This search looks among 10 crystals that contain strontium for a basal-plane lattice thermal conductivity at 300 K of 5.39 W/(m K) within 0.30 W/(m K). Candidates are taken one by one, and each is calculated with PBEsol in Quantum ESPRESSO. Each candidate is listed with its mean atomic mass, which is known beforehand.

| candidate | mean atomic mass (u) |
|---|---|
| SrHgO2 (R-3m) | 80 |
| Sr2AsI (R-3m) | 94 |
| SrCaS2 (P4/mmm) | 48 |
| Sr2PI (R-3m) | 83 |
| SrCaO2 (P4/mmm) | 40 |
| SrClF (P4/nmm) | 47 |
| SrBe2N2 (I4/mcm) | 27 |
| Sr2HgN2 (I4/mmm) | 81 |
| Sr2ZnN2 (I4/mmm) | 54 |
| Sr2TiO4 (I4/mmm) | 41 |

We can use a trend from earlier results for crystals that contain strontium: those with a higher mean atomic mass mostly show a lower basal-plane lattice thermal conductivity at 300 K.

The search begins with SrHgO2, for which the basal-plane lattice thermal conductivity at 300 K is 9.19 W/(m K). The value is too high. Sr2AsI, whose mean atomic mass is higher at 94 u, comes next and gives 1.80 W/(m K). A linear estimate from the last two results places the target near a mean atomic mass of 87 u. The nearest remaining candidate is Sr2PI (83 u), which yields 2.11 W/(m K). This is too low, so we move to a crystal with a lower mean atomic mass: Sr2HgN2, with 81 u. It gives 5.40 W/(m K). The result is within the tolerance, so this is the crystal we were looking for.